The aim is to find the share of Mg replaced by Zn at which MgO (rock salt) has a bulk modulus of 173.0 GPa, within 1.0 GPa. Method: r2SCAN in the unnamed code. The search is limited to 0, 25, 50, 75 and 100 %, as runs at other settings are not possible.

First run: 50 %, result 179.4 GPa. The value is above the target. With one run the direction is unknown, so a second run follows at 25 %. It gives 173.0 GPa. Close enough to the target. Search finished after two runs.